Screening crystals of space group P3m1 for a target band gap

We searched among 11 crystals of space group P3m1 for one with a band gap of 0.44 eV, within 0.10 eV, calculating the band gap with mBJ in VASP 6.6.1 for one candidate at a time. Structural relaxation had been carried out separately with PBEsol before the properties were computed. The known values of the mean atomic mass for the candidates are collected in the following table.

```
candidate    mean atomic mass (u)
Zn4SiGeO8                    35.0
Mg3ZnSiGeO8                  26.2
ZnGeN2                       41.5
AlGaInSb3                    96.1
Al2GaAsP2                    43.4
CdHg2Se3                    125.1
Zn3CdS4                      54.6
Cd3TeSeS                     96.0
HgPbS2                      118.0
Cd4Te2SeS                   102.0
Hf2TiPb3O9                   78.0
```

Earlier results for crystals of space group P3m1 link a higher mean atomic mass to a smaller band gap in most cases, and this tendency served as a guide in choosing among them. The search started with Mg3ZnSiGeO8, whose band gap comes out as 5.45 eV. As the value lies above the target, the search continued with CdHg2Se3, which has a higher mean atomic mass of 125.1 u and gives 0.51 eV. This crystal is therefore the one sought, and the search ended after two runs.